The aim was to identify the pressure at which In3Sb2N (Immm) has a density of 7.586 g/cm³, within 0.030 g/cm³. To this end, PBE+D3(BJ) calculations were carried out with VASP. The search is limited to the values 0, 1.5, 3 and 4.5 GPa, at which calculations can be performed.

The first calculation, performed at 0 GPa, yielded 7.391 g/cm³. The value obtained so far was too low. Since pressure raises the density, the search moved to 1.5 GPa, which gave 7.598 g/cm³.

The deviation from the target of 7.586 g/cm³ is smaller than the tolerance, and the search was stopped at this point. Exactly 7.586 g/cm³ would be reached at approximately 1.41 GPa, as estimated by interpolation between the runs.